This search goes through 13 crystals of three elements to find one with a band gap of 1.493 eV within 0.060 eV. The calculations use rev-vdW-DF2 in CP2K 2026.2, one crystal at a time. Before these calculations, all structures were relaxed with PBE. To guide the choice, the table below gives the known mean atomic mass of every candidate.

| candidate | mean atomic mass (u) |
|---|---|
| HfTa5C6 (C2/m) | 96 |
| AlInAs2 (R3m) | 73 |
| Y2InN3 (Immm) | 56 |
| Li5PCl2 (P2/m) | 17 |
| NbAl4C4 (P-3m1) | 28 |
| GaIn6Sb (P-6m2) | 110 |
| Zr3Ge3N8 (R3) | 43 |
| Al6SbP5 (Pmm2) | 37 |
| Rb2NiTe2 (Immm) | 97 |
| Ge6SnSe7 (I4/mmm) | 79 |
| In2Pt8Bi (P4/mmm) | 182 |
| SiGe5Sb8 (Pm) | 98 |
| ZrSi5N8 (Pm) | 25 |

Since earlier results for crystals of three elements show that a higher mean atomic mass mostly goes with a smaller band gap, the mean atomic mass serves as a guide in this search.

For In2Pt8Bi, the first crystal calculated, the result is 0.000 eV.

That is below the target, so we choose Rb2NiTe2, whose mean atomic mass of 97 u is lower. It gives 0.330 eV.

The result lies below the target. We therefore move to a lower mean atomic mass and calculate NbAl4C4 (28 u), which yields 0.000 eV.

Contrary to the rule of thumb, NbAl4C4 lies further from the target than before. So the mean atomic mass does not decide alone, and we go on. To bring the value up, we go to a lower mean atomic mass. The candidate Li5PCl2, at 17 u, gives 1.529 eV.

This is the crystal that was looked for, so the search ends here.